# Picking, from crystals that contain manganese, a crystal with a chosen Debye temperature

Suppose a Debye temperature of 406 K is required, within 8 K. Which of 12 crystals that contain manganese provides it? We calculate candidates one at a time, using UPET with PET-OMat-S.

Here are the candidates together with their mean nearest-neighbour distance, taken from earlier calculations.

| candidate | mean nearest-neighbour distance (Å) |
|---|---|
| Mn5Ga3 (P6_3/mcm) | 2.50 |
| MnFe2Pd7Pt2 (Pmm2) | 2.74 |
| MnCo6 (P-3m1) | 2.45 |
| SrMn2O4 (I4_1/a) | 2.00 |
| Mn3CrCo4Ge4 (C2/m) | 2.42 |
| SrMnBiAs (I4/mmm) | 2.93 |
| Mn2PdPt (Pmmm) | 2.71 |
| Mn2NiPdSb2 (R3m) | 2.58 |
| MnGaCo2 (Heusler) | 2.46 |
| MnFeNiPd (Pmm2) | 2.57 |
| MnFeNi (I4mm) | 2.48 |
| MnNi2 (I4/mmm) | 2.50 |

Since earlier results for crystals that contain manganese show that a larger mean nearest-neighbour distance mostly comes with a lower Debye temperature, the mean nearest-neighbour distance serves as a guide.

A first calculation on Mn2PdPt returns 284 K. Too low, then. Next is Mn3CrCo4Ge4, whose mean nearest-neighbour distance of 2.42 Å is smaller, and it yields 390 K. As the value falls short of the target, the next candidate should have a smaller mean nearest-neighbour distance. This is SrMn2O4, at 2.00 Å, which gives 404 K. Since this crystal meets the target, the search is complete after three runs.